## Matching a target change in volume per atom within chlorine-doped crystals

Question: which of the 10 chlorine-doped crystals reaches a change in volume per atom of 1.8 %, within 0.2 %? It is answered by calculating one candidate at a time with SevenNet-l3i5 in SevenNet 0.13.0.

Known distances to the site's neighbours of the candidates, from earlier calculations, are listed below.

```
candidate,crystal structure,defect,mean distance to neighbours (Å)
Al6C3N2,R-3m,"Cl-doped, cell of 33 atoms",2.45
La2O3,P-3m1,"Cl-doped, cell of 30 atoms",2.76
Na6ZnSe4,P6_3mc,"Cl-doped, cell of 44 atoms",2.90
CeO2,fluorite,"Cl-doped, cell of 24 atoms",2.55
NaF,rock salt,"Cl-doped, cell of 32 atoms",2.58
MgSiN2,Pna2_1,"Cl-doped, cell of 32 atoms",2.33
LaTe,rock salt,"Cl-doped, cell of 32 atoms",3.09
ThO2,I4/mmm,"Cl-doped, −2% biaxial strain in the (001) plane, cell of 24 atoms",2.56
TiN,I4/mmm,"Cl-doped, −1% biaxial strain in the (001) plane, cell of 32 atoms",2.28
Mg2ZnCdS4,Pm,"Cl-doped, cell of 32 atoms",2.74
```

To choose the next candidate, use the trend seen earlier for chlorine-doped crystals: those with a larger distance to the site's neighbours mostly have a smaller change in volume per atom.

The first candidate is Cl-doped LaTe, with a change in volume per atom of -1.6 %. Since the value is too low, the search moves to a smaller distance to the site's neighbours. The choice is Cl-doped Mg2ZnCdS4 (2.74 Å), which gives 1.7 %. The search therefore ends here, after two runs, with the crystal that reaches 1.8 %.